A search among crystals of space group Pmma for a chosen Drude plasma energy

I sought, among 12 crystals of space group Pmma, a crystal with a Drude plasma energy of 9.4 eV within 0.1 eV. The Drude plasma energy was computed with PBEsol in the unnamed plane-wave code, one candidate at a time.

For each candidate I already have the volume per atom from previous calculations, which the following table lists.

| candidate | volume per atom (Å³) |
|---|---|
| PtMo | 14.88 |
| PtSi | 14.30 |
| AgMo | 15.79 |
| ZnCu | 12.31 |
| IrMo | 14.52 |
| TiPt | 15.12 |
| AlCu | 12.96 |
| TiIn | 18.62 |
| NbIr | 15.65 |
| TiAl | 15.77 |
| TiCu | 13.67 |
| IrW | 14.71 |

My choice is guided by earlier results for crystals of space group Pmma, in which those with a larger volume per atom mostly show a lower Drude plasma energy.

A first calculation, for IrW, gives 6.7 eV.

This is too low, so I turned to a crystal with a smaller volume per atom: ZnCu, whose volume per atom is 12.31 Å³. It gives 9.4 eV.

This crystal is the one sought, and two runs were enough to find it.